Screening of crystals of space group Fm-3m by band gap

This section describes a search among 10 crystals of space group Fm-3m for a band gap of 2.53 eV, with a tolerance of 0.30 eV. Calculations are performed with MS2 in GPAW, one candidate at a time. The mean nearest-neighbour distance of each candidate, known from earlier calculations, is listed below.

| candidate | mean nearest-neighbour distance (Å) |
|---|---|
| Li3Hg | 2.808 |
| K2TaCl6 | 2.644 |
| Ba2NiWO6 | 2.133 |
| Os3Si | 2.606 |
| Rb2SiF6 | 2.002 |
| Na3Sb | 3.224 |
| Li3Au | 2.703 |
| Cs2SiF6 | 2.042 |
| K2SiF6 | 1.969 |
| V3Al | 2.612 |

In earlier results for crystals of space group Fm-3m, the band gap is mostly smaller when the mean nearest-neighbour distance is larger. The selection of candidates is based on this. As the first candidate, Rb2SiF6 is calculated, and its band gap comes out as 7.83 eV. A larger mean nearest-neighbour distance is sought in the next candidate because the last result lies above the target. This leads to Os3Si, with 2.606 Å, which gives 0.00 eV. The last result falls short of the target. A candidate with a smaller mean nearest-neighbour distance is therefore calculated: Ba2NiWO6 (2.133 Å), which yields 2.42 eV. The target is thereby met within the tolerance, and this crystal is taken as the one looked for.